We sought the pressure at which the mean nearest-neighbour distance of Hg3SeS2 (P3m1) reaches 2.6143 Å, within 0.0040 Å, using PBE calculations in Quantum ESPRESSO 7.5. No setting other than 0, 2, 4 and 6 GPa is accessible to the calculations.

The initial run at 6 GPa resulted in 2.5306 Å. So far the result is too low. It is known that pressure usually brings the atoms closer together. The search therefore moves to 4 GPa. There the value is 2.5537 Å. From the last two runs, a linear estimate puts the target at about -1.2 GPa. The run at the nearest setting, 0 GPa, yielded 2.6120 Å. This meets the tolerance. In total, the search required three runs.

The following table summarizes every run in the sequence in which it was carried out.

| pressure (GPa) | mean nearest-neighbour distance (Å) |
|---|---|
| 6 | 2.5306 |
| 4 | 2.5537 |
| 0 | 2.6120 |